We search 10 films with (001) faces that contain selenium for one with a band gap of 1.10 eV. A deviation of up to 0.05 eV is accepted. Each candidate is calculated in turn with r2SCAN in VASP. The mean nearest-neighbour distance of every candidate is known from earlier calculations. It is shown below.

\begin{tabular}{lrrr}
\hline
candidate & crystal structure & film & mean nearest-neighbour distance (Å) \\
\hline
KHgSe(001) & C2/m & 14.5 Å & 2.941 \\
BaSe(001) & rock salt & 13.3 Å & 3.266 \\
YSe(001) & rock salt & 14.2 Å & 2.843 \\
Ni3Se4(001) & C2/m & 15.8 Å & 2.347 \\
PtSnSe(001) & P2\_13 & 9.5 Å & 2.503 \\
Pb3TeSe2(001) & Immm & 13.2 Å & 2.941 \\
Pb4TeSe2S(001) & C2/m & 21.3 Å & 2.915 \\
PbSe(001) & rock salt & 9.3 Å & 2.988 \\
Pd4Se(001) & P-42\_1c & 8.5 Å & 2.458 \\
PdSe2(001) & Pa-3 & 9.4 Å & 2.451 \\
\hline
\end{tabular}

Earlier results for films with (001) faces that contain selenium help here. In them, mean nearest-neighbour distance and band gap mostly increase together. The choice of candidate follows from this.

Pd4Se(001) is the first candidate. It gives a band gap of 0.00 eV. This is below the target. A larger mean nearest-neighbour distance should help. Pb4TeSe2S(001) has a mean nearest-neighbour distance of 2.915 Å, and its result is 0.93 eV. A linear estimate from the last two results points to a mean nearest-neighbour distance of about 2.999 Å. The closest remaining candidate is PbSe(001), with 2.988 Å. Its result is 1.07 eV. The value meets the target of 1.10 eV. The search ends with this crystal.